Suppose an elastic constant C33 of 166.8 GPa is required, within 8.0 GPa. Which of 12 crystals of space group P4/mmm that contain tin provides it? We calculate candidates one at a time, using UPET 0.3.1 with PET-OMat-S. From earlier calculations we already have the mean nearest-neighbour distance for every candidate:

| candidate | mean nearest-neighbour distance (Å) |
|---|---|
| CoCuSn4 | 2.724 |
| K2WSnO6 | 2.135 |
| CdSnO2 | 2.463 |
| CaZnSn2 | 3.258 |
| CaHgSn2 | 3.324 |
| AgAu2Sn | 2.882 |
| CaCdSn2 | 3.329 |
| Ni2AuSn | 2.707 |
| NaLaSn2S6 | 2.718 |
| CsYSn2O6 | 2.217 |
| ZnRu2Sn | 2.694 |
| Sr2MnSnO6 | 2.121 |

To guide the choice, we use a trend from earlier results for crystals of space group P4/mmm that contain tin: those with a larger mean nearest-neighbour distance mostly have a lower elastic constant C33.

1. The first candidate is K2WSnO6, whose elastic constant C33 comes out as 203.8 GPa.
2. To bring the value down, CsYSn2O6 is calculated (mean nearest-neighbour distance 2.217 Å, larger): 278.6 GPa.
3. Against the rule of thumb, the result for CsYSn2O6 moved away from the target, so mean nearest-neighbour distance is not all that counts. The search continues. To bring the result down, the search picks a crystal with a larger mean nearest-neighbour distance: CoCuSn4 (2.724 Å). It gives 101.3 GPa.
4. Drawing a straight line through the last two points suggests a mean nearest-neighbour distance of roughly 2.537 Å. We take CdSnO2, with 2.463 Å, and obtain 166.3 GPa.

That result matches the target of 166.8 GPa, and the search stops after four runs.